At which strain along [001] under uniaxial stress does the mean nearest-neighbour distance of AlSb (zinc blende) reach 2.6636 Å, within 0.0008 Å? I answer this with PBEsol calculations in Quantum ESPRESSO 7.5. Calculations can be run at -3, -1.5, 0, +1.5 and +3 %, but not at values in between or beyond these.

At 0 %, the first calculation yields 2.6654 Å. At this point the result was too high. It is known that stretching a crystal usually moves its atoms apart, so the next run used -1.5 % and gave 2.6612 Å. This search found no setting within the tolerance. The target, 2.6636 Å, lies between the results of the neighbours -1.5 % and 0 %. I keep 0 % as the closest, with 2.6654 Å, and a linear estimate between the two gives about -0.6 %.